### Search over strain along [001] under uniaxial stress for a target volume per atom of Ba2ZrSnO6 (P4/mmm)

For Ba2ZrSnO6 (P4/mmm), I searched for the strain along [001] under uniaxial stress that brings the volume per atom to 14.96 Å³ ± 0.03 Å³. All runs used PBEsol in CP2K. Only the settings -1.5, 0, +1.5 and +3 % are open to me for calculations.

At 0 %, the first result was 14.79 Å³. The last value was too low. Because stretching a crystal usually gives it more volume, I chose +1.5 % for the next run, and it gave 14.91 Å³. The direction was right, the step too small. At +3 % I obtained 15.04 Å³. I found no setting that gives 14.96 Å³ within the tolerance. The settings +1.5 % and +3 % are adjacent, and their results lie on either side of the target without reaching it. Of the two, +1.5 % comes closest with 14.91 Å³. Interpolating linearly, the target would be reached at about +2.1 %.